Question: at which biaxial strain in the (11-20) plane does the density of Al2Cu (CdI2 type) reach 4.311 g/cm³, within 0.010 g/cm³? The answer is obtained from PET-OMat-S calculations in UPET 0.3.1. Calculations are available only at 0, +1.5, +3 and +4.5 %.

An initial calculation at 0 % gives 4.441 g/cm³. The result is too high. The next setting, +1.5 %, was taken on the side indicated by the fact that stretching a crystal usually lowers its density. It gave 4.373 g/cm³. By a linear estimate from the two latest runs, the target lies at about +2.9 %. The run is made at +3 %, the nearest possible setting, and gives 4.304 g/cm³. This meets the target within the tolerance. No further runs were made.